Tuning the ionisation energy of Be3CdTe2S2 (R3m) through the thickness of a film with (11-20) faces

We seek the thickness of a film with (11-20) faces at which Be3CdTe2S2 (R3m) attains an ionisation energy of 5.574 eV, within 0.030 eV, using PBE calculations in the unnamed plane-wave code. Calculations are, however, available only at 3.9, 5.9, 7.8 and 9.8 Å, so the answer must be drawn from these settings alone.

The calculation at 3.9 Å returns 5.939 eV. 7.8 Å is taken next, because the first run, made at the outermost setting, returned a value that was too high and so left only one direction open. The value at 7.8 Å is 5.445 eV. As the target is bracketed by 3.9 Å and 7.8 Å, the next point is taken at 5.9 Å, within that interval, giving 5.561 eV. The target of 5.574 eV is thereby met to within the tolerance, and the search stops here.